The question addressed here is which of 12 crystals of space group P-3m1 reaches a density of 2.1 g/cm³, with a tolerance of 0.3 g/cm³. It is answered by calculating the density with PBEsol in the unnamed plane-wave code, candidate by candidate.

For all candidates, the mean atomic mass is available in advance, as shown below.

| candidate | mean atomic mass (u) |
|---|---|
| ScAlInN3 | 38.13 |
| VWN2 | 65.70 |
| Ti3Ta3Al2C4 | 65.70 |
| Ba2CaZr3O9 | 48.83 |
| AuRhSn2 | 134.32 |
| Hf2SiN4 | 63.01 |
| TaWC2 | 97.20 |
| TiSi3O8 | 21.68 |
| Co2Rh | 73.59 |
| BaGa2H2 | 55.76 |
| Cu2AuCl3 | 71.74 |
| Zr2NbO6 | 41.26 |

For crystals of space group P-3m1, previous results show a tendency for the density to be higher where the mean atomic mass is higher. This is used to guide the search.

The search begins with Co2Rh, for which the calculated density is 10.5 g/cm³. Too high, so TiSi3O8 is tried next, with a lower mean atomic mass of 21.68 u. Its result is 1.9 g/cm³. This crystal therefore meets the target of 2.1 g/cm³ within the tolerance and is the one sought.